We seek, among 9 crystals of space group P2_13, a crystal whose band gap is 5.049 eV to within 0.200 eV. Each candidate is calculated in turn using HSE06@PBE in GPAW. The crystal structures were relaxed beforehand with PBEsol. The table lists the known mean atomic mass of every candidate.

\begin{tabular}{lr}
\hline
candidate & mean atomic mass (u) \\
\hline
HfSO & 75.52 \\
CO2 & 14.67 \\
PtSnS & 115.28 \\
RuSi & 64.58 \\
SiO2 & 20.03 \\
ZrSO & 46.43 \\
SnO2 & 50.24 \\
GeO2 & 34.88 \\
OsGe & 131.43 \\
\hline
\end{tabular}

Earlier results for crystals of space group P2_13 show that those with a higher mean atomic mass mostly have a smaller band gap. This guides the choice of the next candidate. The first run concerns SnO2 and gives 3.836 eV. The result is below target, so a lower mean atomic mass is called for. GeO2 has 34.88 u and comes out at 5.149 eV. The search therefore ends with this crystal.